At which pressure does the lattice parameter a of Ni8SiGe3 (Imm2) reach 3.91 Å, within 0.01 Å? Calculations with PBEsol in VASP 6.6.1 answer this. The choice is limited to 0, 3, 6 and 12 GPa, since runs are possible only there.

A first run at 3 GPa yields 3.93 Å. The value so far is too high. Since pressure usually shortens the lattice parameters, the next setting is 6 GPa, which gives 3.91 Å. This is within the tolerance, so the search ends after two runs.